Among 10 germanium-doped crystals, one with a change in volume per atom of −0.841 %, within 0.080 %, was to be found. Candidates were calculated one at a time with PBEsol in CP2K 2026.2. The distance to the site's neighbours of each candidate is known from earlier calculations and is listed below.

\begin{tabular}{lrrr}
\hline
candidate & crystal structure & defect & mean distance to neighbours (Å) \\
\hline
CaCuAs & P6\_3/mmc & Ge-doped, cell of 24 atoms & 2.3810 \\
ZnSnSb2 & I-42d & Ge-doped, cell of 40 atoms & 2.7243 \\
AlGaSbP & R3m & Ge-doped, cell of 28 atoms & 2.6094 \\
Ti5Si3 & P6\_3/mcm & Ge-doped, cell of 32 atoms & 2.7330 \\
Ti2SnC & P6\_3/mmc & Ge-doped, +1.6\% biaxial strain in the (0001) plane, cell of 32 atoms & 3.0466 \\
AlIn3P4 & P-43m & Ge-doped, cell of 32 atoms & 2.4645 \\
NbFeSb & half-Heusler & Ge-doped, cell of 24 atoms & 2.5251 \\
InAs & wurtzite & Ge-doped, cell of 36 atoms & 2.5594 \\
CaLi2SiO4 & I-42m & Ge-doped, cell of 32 atoms & 1.7782 \\
AlInAsP & Pmm2 & Ge-doped, cell of 24 atoms & 2.4639 \\
\hline
\end{tabular}

For germanium-doped crystals, a larger distance to the site's neighbours has been found in earlier results to go mostly with a smaller change in volume per atom. The choice was guided by this.

For Ge-doped AlInAsP, the first candidate, the change in volume per atom came out as 0.774 %.

The result exceeded the target, and Ge-doped Ti2SnC, whose distance to the site's neighbours was 3.0466 Å, was chosen for its larger distance to the site's neighbours. It gave −0.819 %.

This agrees with the target of −0.841 % within the tolerance, and the search was concluded with this crystal. In total, two runs were made.